### Searching among crystals of space group P-4m2 for a crystal with a chosen maximum zone-centre phonon frequency without LO shift

Target for this search: a maximum zone-centre phonon frequency without LO shift of 463 cm⁻¹, within 8 cm⁻¹, among 10 crystals of space group P-4m2. Candidates are calculated in turn with PBEsol in the unnamed code.

The mean atomic mass is already known for each candidate and is listed below.

```
candidate	mean atomic mass (u)
CdHg3Te4	153.1
AlGa7Sb8	93.1
AlGaIn2As4	78.3
AlGa7Bi8	136.7
AlGa7P8	47.7
Ca2CdSe2F2	55.5
In2Ni2SnSb	97.9
AlGa7As8	69.7
Ti2Al2Cu2PtRh	71.8
Hf2SiGeSe2	102.6
```

Guiding the choice is a rule from earlier results for crystals of space group P-4m2: as mean atomic mass rises, maximum zone-centre phonon frequency without LO shift mostly falls.

Starting with Ti2Al2Cu2PtRh, the calculation gives 333 cm⁻¹. Too low. Next is AlGa7P8, whose mean atomic mass of 47.7 u is lower, with a result of 460 cm⁻¹. Being within the tolerance, this crystal concludes the search.